We want the pressure at which MgHgS2 (P-4m2) has a minimum direct gap of 1.178 eV, within 0.007 eV. The calculations for this are done with LDA in GPAW. For this question, the runs are limited to 0, 1, 2 and 4 GPa. Other settings cannot be computed here.

The first run, at 0 GPa, gives 1.101 eV. Here is what we know so far: the first run used the end of the range, and its value is too low. The remaining settings all lie on one side of it. Trying 2 GPa next, we get 1.176 eV. That is close enough to the target of 1.178 eV, so the search stops here after two runs.